Calculations with r2SCAN (VASP) are used to find the strain along [11-20] under uniaxial stress that brings the volume per atom of MgZn4S5 (R3m) to 19.80 Å³, within 0.02 Å³. Calculations are available only at the following settings: -3.6, -2.4, -1.2 and 0 %.

The first setting, 0 %, yields 20.14 Å³.

The result so far is too high. Given that stretching a crystal usually gives it more volume, -1.2 % is chosen next and yields 20.03 Å³.

A straight line through the last two runs reaches the target at about -3.7 %. The nearest available setting, -3.6 %, gives 19.81 Å³.

This meets the target of 19.80 Å³ within tolerance, and the search stops.